Which of the crystals of space group Pm that contain sulfur reaches the target minimum direct gap

Using PBEsol in SIESTA 5.4.2, we calculate the minimum direct gap of 11 crystals of space group Pm that contain sulfur one by one until one reaches 0.8 eV within 0.1 eV. The table below lists the volume per atom of every candidate from earlier calculations.

```
candidate      volume per atom (Å³)
Cd2SeSO6                      12.67
Cd4Se3S                       26.97
Zn3HgS4                       20.99
Pb2SeSO6                      14.93
Mg4Se3S                       25.70
Mg3Zn5S8                      21.50
Zn8Te3Se3S2                   23.52
BaCdC2S2N2Cl2                 21.46
Sr2SeSO6                      14.30
BaSnC2S2N2Cl2                 21.11
BaPbC2S2N2Cl2                 21.36
```

Among crystals of space group Pm that contain sulfur, a larger volume per atom mostly goes with a smaller minimum direct gap, according to earlier results. The search uses this to pick the next candidate.

For BaPbC2S2N2Cl2, the first candidate, we obtain a minimum direct gap of 2.9 eV. The result exceeds the target. We therefore pick Cd4Se3S, whose volume per atom is larger at 26.97 Å³, and obtain 0.8 eV. It is the crystal the search is after, so no further candidate is checked.